Among 12 crystals that contain nitrogen, I searched for a density of 8.366 g/cm³ within 0.300 g/cm³, running MACE-MPA-0 in MACE for one candidate at a time. Candidates with their known mean atomic mass:

```
candidate	structure	mean atomic mass (u)
YSc4GaN6	C2	35
Y2AlGa2N5	I4mm	41
In3P2N	Pm	70
Hf5N5O2	C2/m	83
W2N	rutile	127
Si5GeN8	R-3m	23
HfV3N4	I4/mmm	48
Zr2N2O	I4/mmm	45
TaNb2AlCN3	Pmm2	56
ScIn3N4	P3m1	56
TaSeN	P2_1/c	91
Ti2Nb2C3N	I4/mmm	41
```

Previous results for crystals that contain nitrogen say that a higher mean atomic mass mostly means a higher density, at least within this group. The search relies on that.

First candidate: TaNb2AlCN3, with a density of 8.707 g/cm³. Since the value is too high, a lower mean atomic mass is needed. HfV3N4, with 48 u, gives 8.422 g/cm³. Within tolerance: HfV3N4 gives 8.422 g/cm³. Total: two runs.